To find the share of Cd replaced by Zn at which K2Cd2O3 (P2_1/c) has a lattice parameter a of 6.48 Å (within 0.03 Å), I ran a series of PBE+D3(BJ) calculations with CP2K. The choice is restricted to 0, 25, 50, 75 and 100 %, since those are the only settings at which runs can be made.

The search begins at 75 %, which gives 6.04 Å. The value is below the target. With only one run there is no way to know which direction helps, so a second calculation at 100 % follows and yields 5.90 Å. Since the value moved away from the target, 50 % on the opposite side comes next and gives 6.23 Å. The change was in the right direction, though not enough of it, so the next run continues to 25 %. The result is 6.33 Å. Continuing in the same direction to 0 %, since the previous step did not go far enough, gives 6.49 Å. That meets the target within the tolerance, so we can stop here.